Among 10 crystals that contain palladium, we look for one whose net spin moment per atom is 1.342 μB, allowing 0.030 μB. Each candidate's net spin moment per atom is calculated in turn using LDA in SIESTA 5.4.2. All structures had been relaxed with r2SCAN before the properties were calculated with a different method. The following table gives the density of states near the Fermi level of every candidate, as found in earlier calculations.

```
candidate	structure	DOS within 0.2 eV of the Fermi level (states/eV per atom)
MnPd3	Cu3Au type	1.054
CoPd3	P6_3/mmc	1.484
FeNi6Pd	P4/mmm	1.196
Ni4Pd	C2/m	1.747
CoNiPd4Sn2	Pmmm	0.865
Mn2Pd5Pt	P4/mmm	1.034
CoNi6Pd	P4/mmm	1.423
Co6NiPd	Pmm2	1.024
MnNi6Pd	P4/mmm	1.587
Fe5Ni2Pd2Pt	P4mm	0.807
```

To decide which candidate to try, we rely on earlier results for crystals that contain palladium, in which those with a higher density of states near the Fermi level mostly have a smaller net spin moment per atom. The search starts with CoNi6Pd, for which the result is 0.722 μB. The value is too low. A lower density of states near the Fermi level should help, so we take Co6NiPd, whose density of states near the Fermi level is 1.024 states/eV per atom, and obtain 1.345 μB. This is the crystal we were looking for, so the search ends here after two runs.